Here we search for the biaxial strain in the (111) plane that gives ZnNi2O4 (spinel) a volume per atom of 10.674 Å³, within 0.020 Å³. Each run is a calculation with MACE-MPA-0 in MACE 0.3.16. For this question, the runs are limited to 0, +1.2, +2.4 and +3.6 %. Other settings cannot be computed here.

The first run, at 0 %, gives 10.226 Å³. Our result is too low, so we need to move the setting. We know that stretching a crystal usually gives it more volume. That points us to +2.4 %, which gives 10.524 Å³.

With a straight line through the two latest results, we expect the target near +3.6 %. The nearest setting we have is +3.6 %, and there we get 10.666 Å³. That is close enough to the target of 10.674 Å³, so the search stops here after three runs.